We ask at which biaxial strain in the (0001) plane the band gap of GaIn3Cd2O8 (R-3m) reaches 1.02 eV, within 0.01 eV, and answer this with PBE calculations in VASP 6.6.1. Calculations are available only at the following settings: -1.6, -0.8, 0, +0.8 and +1.6 %.

A first calculation at 0 % gives a value of 0.97 eV. Being below the target, this result calls for a second run to fix the direction. At +1.6 %, the value is 0.84 eV.

Fitting a straight line to the last two results gives an estimate of about −0.62 %. The nearest available choice is −0.8 %, where the calculation returns 1.00 eV. The value approached the target but did not reach it. Moving on to −1.6 %, the result is 1.02 eV. That result is close enough to the target, so no further runs are needed. In total the search took four runs.